### Looking through point defects in crystals that contain tungsten for the right substitution energy

Target: a substitution energy of 1.327 eV, within 0.200 eV, among 9 point defects in crystals that contain tungsten. Each candidate is calculated separately with PBEsol in Quantum ESPRESSO 7.5. Earlier calculations give the change in volume per atom of every candidate, listed below.

| candidate | crystal structure | defect | change in volume (%) |
|---|---|---|---|
| NbWSiC | Pmm2 | Ga-doped, cell of 32 atoms | 0.53 |
| TiWCS | P-6m2 | Br-doped, cell of 32 atoms | 1.76 |
| CaWO4 | I4_1/a | Mo-doped, cell of 24 atoms | -0.07 |
| WMoO6 | P4mm | Ta-doped, cell of 32 atoms | 0.87 |
| WC | WC type | Cl-doped, cell of 36 atoms | 1.96 |
| WO3 | P4/ncc | In-doped, cell of 32 atoms | 6.06 |
| Ta2W2Mo | R3m | Ag-doped, cell of 35 atoms | 0.41 |
| HfWN2 | P-6m2 | Cl-doped, cell of 36 atoms | 2.96 |
| Al10WMo | P312 | Cd-doped, cell of 36 atoms | 1.10 |

Guide for the choice: in earlier results for point defects in crystals that contain tungsten, those with a larger change in volume per atom mostly also have a higher substitution energy.

First candidate: Cl-doped HfWN2. Its substitution energy comes out at 4.864 eV. Too high. Going to a smaller change in volume per atom, I picked Ta-doped WMoO6 (0.87 %), which gives -0.574 eV. A straight line through the last two results puts the target at a change in volume per atom of about 1.60 %. Among the remaining candidates, Br-doped TiWCS comes nearest, at 1.76 %. It gives 1.839 eV. That's too high, so next is a crystal with a smaller change in volume per atom: Cd-doped Al10WMo, at 1.10 %. It gives 1.251 eV. So this crystal is the one, and no further candidates need checking.